# Search over biaxial strain in the (001) plane for a chosen mean nearest-neighbour distance of LiYO2 (P2_1/c)

At which biaxial strain in the (001) plane does the mean nearest-neighbour distance of LiYO2 (P2_1/c) come to 2.021 Å, within 0.002 Å? This was determined from PET-OMat-S calculations in UPET. It should be kept in mind that calculations are possible at -2.4, -1.2, 0, +1.2 and +2.4 % and at no other settings.

Starting at 0 %, the result is 1.999 Å.

The value so far is too low. Since stretching a crystal usually moves its atoms apart, the next run uses +1.2 %, which gives 2.010 Å.

A straight line through the last two runs reaches the target at about +2.4 %. The nearest available setting is +2.4 %, which gives 2.020 Å.

With this, the tolerance is satisfied and the search was stopped.